Let us find the biaxial strain in the (11-20) plane at which AlSb (wurtzite) reaches a strain normal to the plane of 1.82 %, to within 0.20 %. We try settings one at a time, calculating each with Quantum ESPRESSO 7.5 at the PBEsol level. The available settings are limited to -2.4, -1.2, +1.2 and +2.4 %.

Our first try is at +1.2 %, and it comes out at -0.76 %.

So far the result is too low. Here it helps that a crystal that is stretched in a plane usually gets thinner across it. Following that, we move to -2.4 %, which gives 1.82 %.

That is close enough to the target of 1.82 %, and we can stop.